Target: a volume per atom of 13.056 Å³ for CuScO2 (R-3m), within 0.020 Å³. Setting varied: biaxial strain in the (10-10) plane. Method: PBEsol in VASP. Only the settings 0, +1, +2 and +3 % can be used here, so any value in between has to be judged from these runs.

The first run, at 0 %, gives 12.607 Å³. The current value is too low, and stretching a crystal usually gives it more volume. This points to +1 % as the next setting. The run gives 12.755 Å³. A straight line through the last two runs reaches the target at about +3.0 %. The nearest available setting is +3 %, which gives 13.056 Å³. That meets the target within the tolerance, which ends the search after three runs.